Calculations with PBEsol in SIESTA serve to find the biaxial strain in the (001) plane that brings the strain normal to the plane of K2TaBr6 (Fm-3m) to −0.972 %, to within 0.200 %. Calculations are available only at -1.5, -0.75, +0.75 and +1.5 %, so the answer must be chosen from these settings.

The search begins at −0.75 % with a value of 0.761 %.

It is known that a crystal that is stretched in a plane usually gets thinner across it. The present value is too high, so the search moves to +0.75 % and obtains −0.904 %. This agrees with the target of −0.972 % within the tolerance, so the search ends after two runs.